### Finding the strain along [100] under uniaxial stress at which Ba2TaFeO6 (P4/mmm) reaches a chosen volume per atom

Using VASP and PBE, we search for the strain along [100] under uniaxial stress at which Ba2TaFeO6 (P4/mmm) reaches a volume per atom of 14.000 Å³ within 0.010 Å³. Calculations are available only at the following settings: -2.4, -1.2, 0, +1.2 and +2.4 %.

A first calculation at +1.2 % returns 13.960 Å³.

Recall that stretching a crystal usually gives it more volume. The value so far being too low, the next run takes +2.4 %, and the result is 14.025 Å³.

Since +1.2 % and +2.4 % are neighbours and their results straddle 14.000 Å³ without either falling within the tolerance, no available setting fits. The best we can do is +2.4 %, at 14.025 Å³. Drawing a straight line between the two results, the target is reached at about +1.9 %.